The minimum direct gap of Cs2ZnS2 (Ibam) depends on the biaxial strain in the (001) plane. We look for the setting that gives 2.62 eV, within 0.02 eV. Each run uses LDA in GPAW. Only a fixed set of settings is available: 0, +1.5, +3 and +4.5 %.

Run one uses 0 % and yields 2.84 eV. The first run used a setting at one end of the range and gave a value that is too high. Only settings on one side remain. The next run therefore uses +3 %, which gives 2.62 eV. This lies within the tolerance of the target, so the search ends.